Finding a crystal with a given effective electron mass among crystals of three elements

The task: find one of 15 crystals of three elements whose effective electron mass is 0.182 mₑ, within 0.030 mₑ. We calculate candidates one by one with r2SCAN in VASP. PBEsol provides the relaxed structures. The calculations here start from them. Earlier work gives us the band gap for all candidates. The table collects them.

```
candidate	structure	band gap (eV)
Si3SnO8	Immm	4.4
LiBiO3	R-3	1.6
ScInO3	C2/m	3.6
Na6S5O	P3	1.3
Sc5InN6	P2/m	0.9
In2PBr	Pmn2_1	1.2
BaSrF4	P4/mmm	7.1
LaY3O6	P3m1	4.6
Y3GaO6	R3	4.9
Ag2PbS2	P-3m1	0.6
Cs2ZnCl4	P2_1/m	5.3
Ba3Zr2S7	I4/mmm	0.7
VBS4	I-4	0.8
AlIn2N3	Cm	1.0
MgZn4O5	R3m	1.4
```

Among crystals of three elements, a larger band gap mostly goes with a larger effective electron mass, as earlier results show. This guides our next pick. Candidate one is LiBiO3. The calculation gives 0.390 mₑ. This is too high. So we pick a crystal with a smaller band gap: Ag2PbS2, with 0.6 eV. It gives 0.178 mₑ. So this crystal is the one we want. The search ends.